Adjustment of the biaxial strain in the (0001) plane to reach a chosen mean nearest-neighbour distance for InN (wurtzite)

At what biaxial strain in the (0001) plane does the mean nearest-neighbour distance of InN (wurtzite) reach 2.180 Å, to within 0.002 Å? This is answered with a series of SCAN calculations in VASP 6.6.1. Only the settings -1.2, 0, +1.2 and +2.4 % are available for runs in this workflow.

The first run, at +1.2 %, gives 2.169 Å.

At this point the result is too low. It is known that stretching a crystal usually moves its atoms apart, so the search moves to +2.4 %, obtaining 2.181 Å.

With this value inside the tolerance, the workflow finishes.